## Matching a wanted maximum atomic spin moment within a set of crystals of space group P6_3/mmc

To find a crystal with a maximum atomic spin moment of 0.346 μB, within 0.070 μB, among 8 crystals of space group P6_3/mmc, we calculate the maximum atomic spin moment of the candidates one by one, with LDA in the unnamed plane-wave code.

The table below gives the density of states near the Fermi level of the candidates, as found in earlier calculations.

\begin{tabular}{lr}
\hline
candidate & DOS within 0.2 eV of the Fermi level (states/eV per atom) \\
\hline
Mn3Si & 1.5 \\
MnNiSi & 0.8 \\
BaVS3 & 0.7 \\
MnCoGe & 0.8 \\
Mn3Sn & 1.4 \\
Mn3Ge & 1.5 \\
MnMoN2 & 0.5 \\
MnPtGe & 0.7 \\
\hline
\end{tabular}

In earlier results for crystals of space group P6_3/mmc, the density of states near the Fermi level and the maximum atomic spin moment mostly move in opposite directions: a higher density of states near the Fermi level tends to come with a smaller maximum atomic spin moment. This informs which candidate we take.

1. We start with MnPtGe, which gives 3.088 μB.
2. Since the value is too high, we pick a candidate with a higher density of states near the Fermi level. That is Mn3Si, at 1.5 states/eV per atom, which yields 0.329 μB.

The search is complete after two runs, since this crystal meets the requirement.